# Adjusting the share of In replaced by Al to obtain the required Young's modulus in InN (zinc blende)

This section determines, by PBE calculations in VASP, the share of In replaced by Al that brings the Young's modulus of InN (zinc blende) to 218.48 GPa with a tolerance of 9.00 GPa. The set of permitted settings is limited to 25, 50, 75 and 100 %, and any run must use one of these.

Run one is made at 100 % and gives 300.41 GPa. The first run was made at one end of the range of settings, and its value came out too high. Only settings on one side of it therefore remain, so 50 % was run next, giving 201.77 GPa. The target therefore lies between the results at 50 % and 100 %, so the next run is at 75 %, between the two. It gives 244.40 GPa. Between the adjacent settings 50 % and 75 % the result crosses 218.48 GPa, but neither result is within tolerance, so no available setting qualifies. The closest is 50 % (201.77 GPa). Interpolating linearly between them gives an estimate of about 60 %.